Which of 9 crystals of three elements has an effective electron mass of 0.160 mₑ, within 0.020 mₑ? The candidates are calculated one by one with RPBE+D3 in GPAW 26.7.0. The calculations were performed on structures relaxed beforehand with PBE+D3(BJ).

Values of the band gap, known from earlier calculations, are tabulated below for all candidates.

```
candidate  structure  band gap (eV)
CuAuBr2        P-4m2          0.411
GaInSe2         C2/m          0.741
Mg2Br3Cl          Cm          4.785
Al8Se5S3        P3m1          1.331
Ga8SeS7         P3m1          1.553
Ga8Se5S3        P3m1          1.159
Mg2BrCl3          Cm          5.126
AlGa5N6        P-6m2          1.568
In4Se3S       Pmn2_1          0.596
```

Within crystals of three elements, earlier results show a larger effective electron mass mostly accompanying a larger band gap, which guides the selection.

The first crystal calculated is AlGa5N6, with the result 0.211 mₑ. With the value too high, Ga8Se5S3 is chosen next for its smaller band gap of 1.159 eV. Its result is 0.164 mₑ. Having reached the target after two runs, the search ends with this crystal.